The question is at which share of Ni replaced by Al the maximum atomic spin moment of MnNi3 (Cu3Au type) reaches 3.068 μB, within 0.010 μB. We answer it with PBEsol calculations in VASP. We can only run the calculation at a fixed set of settings, namely 0, 4.17, 8.33 and 16.67 %.

At 16.67 %, the first calculation comes out at 3.258 μB. So the opening run was at the edge of the range, and it gave too high a value. There is no room to go further out, which means every remaining candidate is on one side. We take 4.17 % next and get 3.107 μB. If we draw a straight line through the last two runs, it reaches the target at about 0.9 %. The nearest setting we can use is 0 %, and that gives 3.063 μB. That is within the tolerance, so the search ends here, after three runs.

To keep track, the table below lists every run so far in the order it was carried out.

| share replaced (%) | max. spin moment of an atom (μB) |
|---|---|
| 16.67 | 3.258 |
| 4.17 | 3.107 |
| 0 | 3.063 |